**Search over strain along [100] under uniaxial stress for a target volume per atom of ScCu2PS2 (I4/mmm)**

It is to be determined at which strain along [100] under uniaxial stress the volume per atom of ScCu2PS2 (I4/mmm) is 17.53 Å³, with a tolerance of 0.01 Å³. PBEsol calculations in Quantum ESPRESSO are used for this. Only the settings -3, -2, -1 and 0 % are available for the runs.

A first run was made at 0 %, giving 17.73 Å³. The result so far is too high. Given that stretching a crystal usually gives it more volume, the appropriate next setting is −1 %, and the value obtained with it is 17.66 Å³. A straight line through the last two runs reaches the target at about −2.9 %. The nearest available setting, −3 %, was run next and gave 17.53 Å³. This agrees with the target of 17.53 Å³ within the tolerance. The search is therefore completed, after three runs.